# Tuning the surface energy of GaSb (zinc blende) through the thickness of a film with (110) faces

We searched for the thickness of a film with (110) faces that gave GaSb (zinc blende) a surface energy of 0.383 J/m², within 0.005 J/m². The calculations used PBE in SIESTA 5.4.2. We could run the calculations at 4.4, 8.8, 13.2 and 17.6 Å and at no other settings.

The search began at 13.2 Å, which gave 0.476 J/m². That was too high. One run did not show which way to go, so we tried 4.4 Å. It gave 0.385 J/m². The result was close enough to the target of 0.383 J/m². The search ended after two runs.